The task is to determine at which thickness of a film with (101) faces the ionisation energy of SrAlGaSe4 (P4/nbm) comes to 5.805 eV within 0.010 eV. Each run is an r2SCAN+rVV10 calculation in the unnamed code. The setting cannot be varied freely here, because results can be obtained at 4.8, 7.2, 9.6 and 12 Å and at no other values.

A first calculation at 9.6 Å yields 5.965 eV.
Because the value is too high and one point fixes no direction, we take a second point at 7.2 Å, where we find 5.921 eV.
The value moved the right way, though not far enough. A run further on, at 4.8 Å, gives 5.804 eV.
This falls within the tolerance, and with it the search ends after three runs in all.